Question: at which share of Al replaced by Zn does the distance to the site's neighbours of Al2FeIr (Heusler) reach 2.5674 Å, within 0.0010 Å? Calculations with PET-OMat-S in UPET answer it. Runs are possible only at 0, 6.25, 12.5 and 25 %.

A run at 0 % opens the search with 2.5532 Å.

The opening run takes an extreme setting. Its value comes out too low, so only the settings on one side stay in play. Next is 12.5 %, which gives 2.5670 Å. This lies within the tolerance, so the search ends after two runs.